## Finding the share of In replaced by Al that gives InN (wurtzite) a target density

Target: a density of 6.651 g/cm³ for InN (wurtzite), within 0.100 g/cm³. I vary the share of In replaced by Al and calculate with MACE-MPA-0, using MACE 0.3.16. Runs are possible at 0, 16.7, 66.7, 83.3 and 100 % only.

The first run, at 83.3 %, gives 4.048 g/cm³. Too low, direction unknown. I try 16.7 % and get 6.298 g/cm³.

A straight line through the last two runs reaches the target at about 6 %. The nearest setting available is 0 %, which gives 6.615 g/cm³. That is within the tolerance, so I stop here.

The runs described above, in the order they were made:

| share replaced (%) | density (g/cm³) |
|---|---|
| 83.3 | 4.048 |
| 16.7 | 6.298 |
| 0 | 6.615 |